To find which of 14 crystals of four elements reaches an elastic constant C33 of 141.01 GPa within 10.00 GPa, the candidates are calculated in turn with PBEsol in VASP. The table below lists the mean nearest-neighbour distance of each candidate, taken from earlier calculations.

| candidate | mean nearest-neighbour distance (Å) |
|---|---|
| ScInAg2O4 (P-3m1) | 2.0746 |
| Mg2ZnCdO4 (P4mm) | 2.0945 |
| In4Sb2AsP (P3m1) | 2.6721 |
| Al4GaSb2As3 (I-4m2) | 2.5251 |
| ZnCdTeSe (P3m1) | 2.5873 |
| YScInN3 (P3m1) | 2.3065 |
| AlGaAg2S4 (I-42m) | 2.3342 |
| YScAlN3 (P3m1) | 2.2102 |
| YSc2InN4 (P4mm) | 2.2275 |
| YScGaN3 (P3m1) | 2.2388 |
| Na4SrSe2I2 (P4/mmm) | 2.9191 |
| GaInCu2O4 (R-3m) | 1.8993 |
| ZrHfN2F2 (P-4m2) | 2.2126 |
| HfBeAg2S4 (I-42m) | 2.2505 |

Previous results for crystals of four elements point to a common trend, in which candidates with a larger mean nearest-neighbour distance mostly have a lower elastic constant C33. This trend is used to pick the next candidate.

The first candidate is GaInCu2O4, with a calculated elastic constant C33 of 412.91 GPa.

To bring the value down, the next candidate should have a larger mean nearest-neighbour distance. The choice is AlGaAg2S4, at 2.3342 Å, which gives 104.47 GPa.

The last two results, joined by a straight line, meet the target at a mean nearest-neighbour distance of about 2.2827 Å. Of the remaining crystals, YScInN3 (2.3065 Å) is closest. It gives 344.47 GPa.

At this point the workflow stops. The rule used to choose candidates, together with the results gathered, places the wanted mean nearest-neighbour distance between 2.3065 Å and 2.3342 Å. None of the candidates not yet computed has a value in that interval, so no further run is started. The nearest result was that of AlGaAg2S4, 104.47 GPa.